To find which of 11 crystals of three elements has a shear modulus of 63.79 GPa within 3.00 GPa, I calculated the candidates one by one using MACE at the MACE-MPA-0 level.

The table below lists the volume per atom of each candidate, taken from earlier calculations.

| candidate | structure | volume per atom (Å³) |
|---|---|---|
| Th2FeN3 | Immm | 14.30 |
| Zn2Hg3Te5 | Imm2 | 33.95 |
| MgCdO2 | P3m1 | 14.51 |
| CrSiO4 | Cmmm | 9.05 |
| HfWC | Pnma | 13.89 |
| AlGa2Sb3 | P3m1 | 29.78 |
| Ge3SnTe4 | C2/m | 28.40 |
| InB5N6 | Cm | 8.18 |
| Ba3Sc2O6 | I4/mmm | 17.31 |
| Si3Ge6Sn | Cm | 23.35 |
| Ti3Co7Mo3 | R3m | 12.87 |

For crystals of three elements, earlier results indicate that the shear modulus is mostly lower where the volume per atom is larger. I chose the candidates accordingly.

A first calculation for Si3Ge6Sn gave 36.52 GPa. To bring the value up, I chose MgCdO2, whose volume per atom is smaller at 14.51 Å³. Its result was 30.25 GPa. Against expectation, MgCdO2 moved the value away from the target, and the volume per atom is therefore not the whole story. With the result too low, a smaller volume per atom was called for, and InB5N6 (8.18 Å³) came next, giving 110.92 GPa. I estimated the required volume per atom at about 11.88 Å³ with a straight line through the last two points. Ti3Co7Mo3, at 12.87 Å³, was the closest match left and gave 65.86 GPa. With this result inside the tolerance, this crystal is the one sought, found after four runs.